At which pressure does the lattice parameter a of BiSbO4 (P-4m2) come to 3.57 Å within 0.01 Å? This was determined from a series of PET-OMAD-S calculations performed with UPET. Runs are available at 0, 5, 10 and 15 GPa and at no other settings.

A calculation at 0 GPa gives a value of 3.65 Å. Given that pressure usually shortens the lattice parameters, and that the value found so far is too high, the search continues at 5 GPa. The result there is 3.62 Å. From the last two runs, a linear estimate puts the target at approximately 13.3 GPa. At 15 GPa, the closest available setting, the value is 3.57 Å. This lies within the tolerance, and the search ends here.